The question addressed here is which pressure gives WMoO6 (P4/mmm) a lattice parameter a of 5.40 Å, with a tolerance of 0.01 Å. The answer is obtained from PBE calculations in CP2K. The set of admissible settings is restricted to 0, 3, 6 and 9 GPa.

Starting at 9 GPa, the value obtained is 5.33 Å. With the value too low, the relation that pressure usually shortens the lattice parameters determines the side on which to continue. The run at 6 GPa returns 5.35 Å. The straight line through the two latest results crosses the target at about -1.5 GPa. Accordingly, the next run is made at 0 GPa, the closest available setting. It gives 5.40 Å. This is sufficiently close to 5.40 Å, and the search concludes at this point.